In this part I wanted to find out which of 15 crystals of two elements has a density of 4.6 g/cm³, within 0.3 g/cm³. I calculated the density for one candidate at a time with optB88-vdW in CP2K. The table below lists the mean atomic mass of each candidate, which was already known.

| candidate | mean atomic mass (u) |
|---|---|
| NiSi2 (fluorite) | 38 |
| SiO2 (I-42d) | 20 |
| SrAl2 (cubic Laves) | 47 |
| OsO2 (rutile) | 74 |
| NbN (NiAs type) | 53 |
| Si3Sn2 (Imm2) | 64 |
| HfO2 (P4_2/nmc) | 70 |
| TaN (WC type) | 97 |
| WO3 (Cmcm) | 58 |
| CdI2 (P3m1) | 122 |
| VAs (NiAs type) | 63 |
| SiGe3 (P-4m2) | 61 |
| Rb2S (antifluorite) | 68 |
| ZrSe2 (CdI2 type) | 83 |
| TiMo (CsCl type) | 72 |

I chose the next candidate based on earlier results for crystals of two elements, where a higher mean atomic mass usually comes with a higher density.

1. The first candidate I calculated was CdI2, and its density came out as 5.4 g/cm³.
2. Because the result was too high, I looked for a lower mean atomic mass and chose TaN at 97 u. I got 14.9 g/cm³.
3. Against my expectation, TaN moved the result away from the target. So other things besides the mean atomic mass must play a role, and I carried on. Because the result was too high, I looked for a lower mean atomic mass and chose SiO2 at 20 u. I got 2.3 g/cm³.
4. A straight line through the last two results puts the target at a mean atomic mass of about 34 u. Of the candidates left, NiSi2 (38 u) comes nearest, and it gave 4.7 g/cm³.

I reached the target with NiSi2 at 4.7 g/cm³, after four runs.